This search looked for the biaxial strain in the (001) plane that gave Ge (diamond) a mean nearest-neighbour distance of 2.419 Å, within 0.002 Å. The mean nearest-neighbour distance was calculated with Tersoff, using LAMMPS 22 Jul 2025. Runs were possible only at the settings -3.6, -2.4, -1.2 and 0 %, so the calculations were limited to these values.

The first run, at 0 %, gave 2.449 Å. At this point the value was too high. From physics, stretching a crystal usually moves its atoms apart. Following this, −1.2 % was run next and gave 2.436 Å. The last two runs, joined by a straight line, pointed to about −2.8 %. Since the nearest available setting was −2.4 %, the run was made there. It gave 2.424 Å. The last step had gone in the right direction but not far enough, so the next run was at −3.6 %, further on. This gave 2.412 Å. Although the target of 2.419 Å fell between the results of −3.6 % and −2.4 %, neither of these neighbouring settings came within the tolerance, so the search found no setting. The nearest result was 2.424 Å, obtained with −2.4 %. Linear interpolation placed the target at roughly −2.9 %.